# On the pressure required for a given lattice parameter a of TiMnO3 (R3c)

The task is to find the pressure at which the lattice parameter a of TiMnO3 (R3c) reaches 5.1484 Å, within 0.0030 Å. This is answered by calculations with r2SCAN in VASP 6.6.1. Only the settings 0, 2, 4 and 8 GPa are available for the runs.

Starting at 0 GPa, the calculation gives 5.1757 Å. It is known that pressure usually shortens the lattice parameters. As the value so far is too high, the next setting lies on the side this indicates, and the run at 2 GPa gives 5.1608 Å.

The straight line through the two most recent results meets the target at roughly 3.7 GPa. At 4 GPa, the nearest setting available, the result is 5.1471 Å. This is within the tolerance, and the search ends here.

A complete list of the runs, given in the order in which they were performed, is provided in the table below.

\begin{tabular}{lr}
\hline
pressure (GPa) & a (Å) \\
\hline
0 & 5.1757 \\
2 & 5.1608 \\
4 & 5.1471 \\
\hline
\end{tabular}